**Adjusting strain along [0001] under uniaxial stress to obtain a given volume per atom for Hf3Ti2N5 (R-3m)**

The question is at which strain along [0001] under uniaxial stress the volume per atom of Hf3Ti2N5 (R-3m) reaches 10.976 Å³, within 0.009 Å³. I answer it with PBE calculations in VASP. I can run the calculations only at the following settings: -2, -1, 0, +1 and +2 %.

Run 1 is at +1 %. It gives 10.928 Å³.

So far the value is too low. It is known that stretching a crystal usually gives it more volume. I therefore choose +2 % as the next setting and obtain 10.977 Å³.

This is close enough to 10.976 Å³, so no further run is needed.